Target: an ionisation energy of 5.889 eV for AuPS4 (I-4), within 0.030 eV. Variable: thickness of a film with (100) faces. Method: PBE in Quantum ESPRESSO. Runs are available only at 6.6, 9.8, 13.1 and 16.4 Å.

At 13.1 Å the result is 5.797 eV.

The result falls short of the target, but one point does not fix the direction. Second run at 9.8 Å: 5.888 eV. The target was 5.889 eV. This result is within tolerance, and the search stops here.